# Selenium-doped crystals that contain sulfur and the search for a wanted maximum gap near the Fermi level

We look among 9 selenium-doped crystals that contain sulfur for one whose maximum gap near the Fermi level equals 0.648 eV to within 0.040 eV. Each candidate in turn receives a PBE+D3(BJ) calculation in VASP. For each candidate, the change in volume per atom is already known from previous calculations. The table collects these values.

| candidate | crystal structure | defect | change in volume (%) |
|---|---|---|---|
| SnS2 | P6_3mc | Se-doped, cell of 24 atoms | 1.008 |
| HgS | P3_221 | Se-doped, cell of 24 atoms | 0.834 |
| SiS2 | Ibam | Se-doped, cell of 36 atoms | 0.708 |
| SbSBr | Pnma | Se-doped, cell of 24 atoms | 1.102 |
| Mo2TeS3 | Cm | Se-doped, cell of 24 atoms | −1.383 |
| ZrHfSnS6 | P3m1 | Se-doped, cell of 36 atoms | 0.746 |
| Sb2Te2S | R3m | Se-doped, cell of 35 atoms | 0.632 |
| Hg3TeS2 | C2 | Se-doped, cell of 24 atoms | 0.704 |
| WMo3S8 | Pmm2 | Se-doped, cell of 24 atoms | 0.941 |

Within selenium-doped crystals that contain sulfur, a crystal with a larger change in volume per atom mostly also has a larger maximum gap near the Fermi level, according to earlier results. The choice of the next candidate rests on this. The search starts with Se-doped Sb2Te2S. Its maximum gap near the Fermi level is 0.527 eV. Too low a value calls for a larger change in volume per atom. With 0.746 %, Se-doped ZrHfSnS6 fits, and its calculation yields 0.789 eV. The value lies above the target. We therefore choose Se-doped Hg3TeS2, with a smaller change in volume per atom of 0.704 %, and obtain 0.632 eV. This is the crystal the search looks for, and the search ends after three runs.